From a pool of 13 crystals that contain lithium, one candidate at a time is calculated with MACE-MPA-0+D3(BJ) in MACE, with the goal of finding a maximum zone-centre phonon frequency without LO shift of 906 cm⁻¹ to within 40 cm⁻¹.

The mean nearest-neighbour distance of each candidate, known from earlier calculations, is listed below.

```
candidate,structure,mean nearest-neighbour distance (Å)
Li2Mg2CO,R3m,2.15
BaLi2Ta2O7,I4/mmm,2.06
BaLiTiNbO6,F-43m,2.15
LiInP2O6,C2,1.69
Li3NbTe3Se,R3m,2.54
RbLiTa2O6,Fm-3m,2.16
LiH3CO3,Pna2_1,1.21
LiNO2,Imm2,1.50
LiYO2,I4_1/amd,2.25
LiZr2BiS6,Pmm2,2.46
KLiS2,P6_3/mmc,2.56
Li2HgSiTe4,I-42m,2.60
Li2TaPO6,P4/m,1.88
```

In the case of crystals that contain lithium, earlier work shows that a larger mean nearest-neighbour distance is largely associated with a lower maximum zone-centre phonon frequency without LO shift, and the search is steered accordingly.

Li3NbTe3Se is calculated first and gives 417 cm⁻¹. The result is below the target, so LiYO2, with a smaller mean nearest-neighbour distance of 2.25 Å, is calculated next and gives 473 cm⁻¹. As this falls short of the target, a crystal with a smaller mean nearest-neighbour distance is chosen next: BaLi2Ta2O7, with 2.06 Å, which gives 786 cm⁻¹. The last two results, joined by a straight line, point to a mean nearest-neighbour distance of about 1.99 Å. Among the candidates left, Li2TaPO6 is nearest, with 1.88 Å, and gives 908 cm⁻¹. The result agrees with 906 cm⁻¹ within the tolerance, so this crystal is the one sought.